This section searches for the biaxial strain in the (0001) plane that gives RuBiO3 (R3c) a volume per atom of 12.829 Å³, with a tolerance of 0.005 Å³. All runs use MACE-MPA-0, as implemented in MACE. The available settings are limited to 0, +0.5, +1 and +1.5 %.

The search begins at 0 %, with a result of 12.784 Å³.

Given that stretching a crystal usually gives it more volume and that the present value is too low, the next run uses +1 %. Its result is 12.839 Å³.

Since the results at 0 % and +1 % bracket the target, a run at +0.5 % follows. It gives 12.815 Å³.

Since 12.829 Å³ falls between the results for the neighbouring settings +0.5 % and +1 %, and neither result is within the tolerance, no setting is accepted. The closest is +1 %, with 12.839 Å³. A straight line through both results meets the target at about +0.79 %.